Which of 12 crystals of space group I4/mmm has a bulk modulus of 195 GPa, within 8 GPa? The bulk modulus is calculated for one candidate at a time, with PET-OMAD-S in UPET.

The following table lists the candidates together with their mean nearest-neighbour distance, taken from earlier calculations.

| candidate | mean nearest-neighbour distance (Å) |
|---|---|
| HfTi2N3 | 2.0897 |
| YSc4N5 | 2.2090 |
| YPd2Si2 | 2.5253 |
| BaCaPd4P4 | 2.5559 |
| Ti3Nb2N5 | 2.1055 |
| AgAuSn | 2.7774 |
| SrAl2Ag2 | 2.7801 |
| LaRu2Si2 | 2.5461 |
| Na2Mg5Sn3 | 2.9774 |
| Hf3TiH8 | 1.9570 |
| Ta2CuRu | 2.7375 |
| VW4Si10 | 2.5645 |

Among crystals of space group I4/mmm, a larger mean nearest-neighbour distance has mostly been found together with a lower bulk modulus in earlier results, and the selection was guided accordingly. The search begins with BaCaPd4P4, which gives 107 GPa. With the result too low, YSc4N5 is taken next, as its mean nearest-neighbour distance of 2.2090 Å is smaller. It gives 191 GPa. The target of 195 GPa is met by YSc4N5, with 191 GPa.